At which strain along [100] under uniaxial stress does the transverse strain of Al3B5N8 (Cm) come to −0.169 %, within 0.040 %? I tried to answer this with r2SCAN calculations in VASP 6.6.1. Only the following settings could be computed: -2, -1, +1 and +2 %.

At −1 %, the result is 0.211 %.

So far the value was too high. It is well established that a crystal that is stretched in one direction usually shrinks across it, so the next setting to try was +2 %, and it gave −0.389 %.

By a straight line through the last two points, the target should lie around +0.9 %. At +1 %, the nearest setting, the result is −0.196 %.

Since this is within the tolerance, there was no need for another run.